Candidates: 12 crystals of space group P6/mmm. Target maximum atomic spin moment: 2.230 μB, within 0.080 μB. Method: PBEsol in the unnamed code, one candidate at a time. Known values of the mean nearest-neighbour distance, from earlier calculations, are as follows:

```
candidate   mean nearest-neighbour distance (Å)
MgMn6Sn6                                  2.707
HfMn6Sn6                                  2.699
FeSn                                      2.620
LaTiPb4                                   3.180
Mn3Ge2Sn                                  2.493
PrZn3Si2                                  2.644
ThNi5                                     2.484
ThCo5                                     2.492
LaPrZn6Si4                                2.648
CeYNi6B4                                  2.226
ZnCo                                      2.433
TbYGa4                                    2.653
```

Earlier results cover crystals of space group P6/mmm. In these, the maximum atomic spin moment is mostly larger where the mean nearest-neighbour distance is larger. The search uses this as a guide.

First up: FeSn, with a calculated maximum atomic spin moment of 1.782 μB. The result falls short of the target. So the search moves to a larger mean nearest-neighbour distance, picking HfMn6Sn6 (2.699 Å). The result is 2.244 μB. This is the crystal sought. The search ends.